### Which number of layers gives SnSeS (P3m1) the band gap we want

This search looks for the number of layers that gives SnSeS (P3m1) a band gap of 0.47 eV, within 0.03 eV. All runs use LDA in PySCF 2.15.1. These calculations start from structures that had already been relaxed with PBE+D3(BJ). Only a fixed set of settings is available for runs, namely 1, 2, 3 and 4 layers.

We start at 1 layer and get 0.81 eV.

The first run already used the setting at one end of the range, and the result came out too high. That leaves only the settings on one side, so the next run uses 2 layers, which gives 0.65 eV.

Right direction, but still short of the target. We continue to 4 layers and get 0.22 eV.

Since the target falls between 2 layers and 4 layers, the next run is at 3 layers, in between. The result is 0.46 eV.

This is close enough to the target of 0.47 eV, which ends the search after four runs.